The question is which of 13 crystals that contain mercury has a density of states near the Fermi level of 0.13 states/eV per atom, within 0.02 states/eV per atom. The density of states near the Fermi level is calculated with r2SCAN+rVV10 in VASP 6.6.1, one candidate at a time.

Each candidate has a known mean nearest-neighbour distance from previous calculations. The table shows these values.

<table>
<tr><th>candidate</th><th>mean nearest-neighbour distance (Å)</th></tr>
<tr><td>LiHg3O2 (R-3m)</td><td>2.04</td></tr>
<tr><td>Li3Hg (Cu3Au type)</td><td>2.90</td></tr>
<tr><td>HgAsSe2 (R-3m)</td><td>2.79</td></tr>
<tr><td>NiHg4 (Im-3m)</td><td>2.62</td></tr>
<tr><td>HgSnSe2 (P-6m2)</td><td>2.67</td></tr>
<tr><td>HgTe (rock salt)</td><td>3.03</td></tr>
<tr><td>Ag3Hg (Cu3Au type)</td><td>2.94</td></tr>
<tr><td>ZrHg3 (Cu3Au type)</td><td>3.11</td></tr>
<tr><td>HgTe (NiAs type)</td><td>3.05</td></tr>
<tr><td>HgPbSe2 (P-6m2)</td><td>2.70</td></tr>
<tr><td>HgPd3 (Cu3Au type)</td><td>2.83</td></tr>
<tr><td>HgS (rock salt)</td><td>2.75</td></tr>
<tr><td>Hg2Sn (antifluorite)</td><td>3.00</td></tr>
</table>

Earlier results for crystals that contain mercury show a trend. Those with a larger mean nearest-neighbour distance mostly have a higher density of states near the Fermi level. This trend guides the choice of candidates.

The first candidate is HgTe (NiAs type). Its density of states near the Fermi level comes out as 0.42 states/eV per atom. This lies above the target. Next is HgPbSe2, whose mean nearest-neighbour distance is smaller, at 2.70 Å. Its result is 0.14 states/eV per atom. The search is complete after two runs. This crystal meets the target.